The goal is a density of 2.9 g/cm³, within 0.3 g/cm³. The candidates are 12 crystals that contain aluminium. We calculate them one after the other with LAK, using VASP. The mean atomic mass of each candidate is already known. It is listed below.

| candidate | structure | mean atomic mass (u) |
|---|---|---|
| Al2CuIr | P4/mmm | 77.4 |
| Al2Ga3InN6 | P31m | 38.5 |
| NbAlFe2 | Heusler | 57.9 |
| NbAlW2 | Heusler | 121.9 |
| AlWAsC | P3m1 | 74.4 |
| TiAl3 | I4/mmm | 32.2 |
| Sc3AlC | Pm-3m | 34.8 |
| GaAl3N4 | Pm-3m | 25.8 |
| Al3SbAsP | P3m1 | 51.4 |
| AlGa2InSb4 | R3m | 96.0 |
| Al2Pt | antifluorite | 83.0 |
| CaAl2 | cubic Laves | 31.3 |

We use a trend from earlier results. In crystals that contain aluminium, a higher mean atomic mass usually comes with a higher density.

First we calculate Al2Pt. Its density is 8.0 g/cm³. The value is above the target. So the next crystal should have a lower mean atomic mass. CaAl2 has 31.3 u, and it gives 2.5 g/cm³. A linear estimate from the last two results gives a mean atomic mass of about 35.1 u. Among the crystals left, Sc3AlC is nearest, at 34.8 u. It gives 3.1 g/cm³. This matches the target of 2.9 g/cm³. The search ends here.